Task: find, among 11 crystals of four elements, a crystal whose volume per atom is 20.64 Å³ (tolerance 0.50 Å³). Method: HSE06, program: unnamed code, one candidate per run. Known in advance for every candidate: the mean atomic mass.

```
candidate    structure  mean atomic mass (u)
Ti2NbMoN2         Imm2                  52.1
Zr3Al3Cu2Pd      P-62m                  65.3
Ta2Co4Si3Ge       Amm2                  75.5
Ba2ZnWO6         Fm-3m                  62.0
YScAsTe             Cm                  84.1
Ba2Al3FeO8          P3                  38.5
Ba2TaBiO6          R-3                  76.1
ZrTiVN3           Imm2                  38.7
Ba2Al3InO8          P3                  42.7
Ga2TeSeS            Cc                  75.6
ZrHfTiN3          Imm2                  59.9
```

Earlier results for crystals of four elements show that those with a higher mean atomic mass mostly have a larger volume per atom. This guides the choice of the next candidate.

For Ta2Co4Si3Ge, the first candidate, the calculated volume per atom is 12.59 Å³.

Too low. Next is a crystal with a higher mean atomic mass, namely YScAsTe (84.1 u), which gives 24.73 Å³.

A straight line through the last two results puts the target at a mean atomic mass of about 81.2 u. Of the remaining candidates, Ba2TaBiO6 comes nearest (76.1 u). It gives 15.69 Å³.

The search ends without a match. From the results so far and the rule that guided the search, the wanted crystal should have a mean atomic mass between 76.1 u and 84.1 u, but none of the untried candidates falls in that interval. The closest result was that of YScAsTe, at 24.73 Å³.